## Worked example: the biaxial strain in the (0001) plane at which Co2NiSiGe (P-6m2) reaches a given volume per atom

At what biaxial strain in the (0001) plane does the volume per atom of Co2NiSiGe (P-6m2) reach 12.66 Å³, to within 0.06 Å³? We answer this with calculations using SevenNet-l3i5 in SevenNet 0.13.0. The calculations can be carried out only at the following settings: -3, -1.5, 0, +1.5 and +3 %.

Starting at 0 %, the result is 12.35 Å³.

Our value is too low at this stage. Since stretching a crystal usually gives it more volume, the next setting to try is +1.5 %, and it gives 12.63 Å³. We are within the tolerance, so the search is complete.